Task for LiAl (Fd-3m): tune the pressure until the product of resistivity and mean free path hits 38.455 ×10⁻¹⁶ Ω m², within 0.070 ×10⁻¹⁶ Ω m². All runs use r2SCAN in the unnamed code. We can run the calculations only at 0, 5, 10, 15 and 20 GPa.

Starting point 0 GPa. Result: 42.081 ×10⁻¹⁶ Ω m². Since the first run already uses an extreme setting and its value is too high, the search can only move one way. 10 GPa is next and gives 38.933 ×10⁻¹⁶ Ω m². The last step goes the right way but not far enough. We move on to 15 GPa and get 38.619 ×10⁻¹⁶ Ω m². Still short of the target after a step in the right direction. A run further on, at 20 GPa, gives 38.454 ×10⁻¹⁶ Ω m². We stop at 20 GPa, where the value of 38.454 ×10⁻¹⁶ Ω m² meets the target. The search uses four runs.